**Selection of a crystal with a given maximum atomic spin moment from crystals that contain chromium**

This page records a search among 11 crystals that contain chromium for a maximum atomic spin moment of 3.141 μB, within 0.090 μB. Each candidate is calculated in turn with PBE in GPAW 26.7.0.

From earlier calculations, the following values of volume per atom are available for the candidates:

| candidate | structure | volume per atom (Å³) |
|---|---|---|
| Ba2HfCrO6 | P4/mmm | 13.723 |
| Cr3PtN | Pm-3m | 11.306 |
| V3CrO6 | R3 | 10.012 |
| CrFeTe2 | Imm2 | 21.113 |
| Cr3Fe3Bi2 | P-6m2 | 15.986 |
| YCr2BiO6 | R3 | 12.649 |
| Cr2HgS4 | spinel | 19.725 |
| CrGa4 | C2/m | 16.128 |
| Ta2NbV2CrC4 | Pm | 11.483 |
| TiTa2CrN4 | P3m1 | 12.308 |
| TiCrO4 | Cmmm | 10.236 |

Among crystals that contain chromium, a larger volume per atom has mostly been found together with a larger maximum atomic spin moment in earlier results. The choice of the next candidate was guided by this.

The search is started with YCr2BiO6. Its maximum atomic spin moment is found to be 2.712 μB. With the result below the target, Cr3Fe3Bi2 is calculated next, as its volume per atom of 15.986 Å³ is larger. This yields 2.364 μB. Against the rule of thumb, Cr3Fe3Bi2 led further from the target, which shows that more than the volume per atom matters. The search is continued nonetheless. Since the value is too low, a larger volume per atom is looked for. CrFeTe2 (21.113 Å³) is chosen and gives 3.082 μB. This crystal is therefore the one that was sought, and the search ends after three runs.